**Which of the crystals of three elements has the wanted minimum direct gap**

The task is to find, among 12 crystals of three elements, one whose minimum direct gap is 4.30 eV, within 0.10 eV. I calculate candidates one by one with HSE06@PBE in GPAW. For the structures, I rely on relaxations done with PBE before the present calculations.

Here is the known mean atomic mass of every candidate.

| candidate | mean atomic mass (u) |
|---|---|
| In4AsP3 (Amm2) | 78.39 |
| K2PtCl6 (Fm-3m) | 54.00 |
| BaSeS (Cc) | 82.79 |
| Be3HgO4 (I-42m) | 36.45 |
| K4CdP2 (R-3m) | 47.25 |
| YTaO4 (C2/m) | 55.64 |
| MgSiSb2 (Pna2_1) | 73.98 |
| Mg3ZnO4 (P-43m) | 25.29 |
| SrZn2As2 (P-3m1) | 73.64 |
| Al2GaAs3 (I-4m2) | 58.08 |
| Ge3Te2S (P-3m1) | 84.19 |
| Al2AsP (P-4m2) | 39.96 |

I let earlier results for crystals of three elements guide the choice. In those, the minimum direct gap is mostly smaller where the mean atomic mass is higher.

I start with MgSiSb2, which gives 1.47 eV. Too low, so I move to a lower mean atomic mass. Al2AsP has 39.96 u and comes out at 2.17 eV. That is too low, so I take a crystal with a lower mean atomic mass next: Mg3ZnO4, whose mean atomic mass is 25.29 u. It gives 4.31 eV. It falls within the tolerance, so this crystal is the one, found after three runs.